BaTiO3 (I4/m): which biaxial strain in the (001) plane gives an effective hole mass of 2.074 mₑ, to within 0.010 mₑ? Calculations with r2SCAN in VASP should answer this. Only -2, -1, 0 and +1 % can be run, and nothing else is available.

Run 1, at 0 %, gives 2.242 mₑ. Result above target, direction not yet known. A further run at +1 % gives 2.360 mₑ.

From a linear estimate the target lies at about -1.4 %. The run at -1 %, as near as is available, gives 2.151 mₑ. Drawing a straight line through the last two points puts the target near -1.7 %. The closest setting on offer is -2 %. Result: 2.076 mₑ. This is close enough to 2.074 mₑ, so the search ends here, after four runs.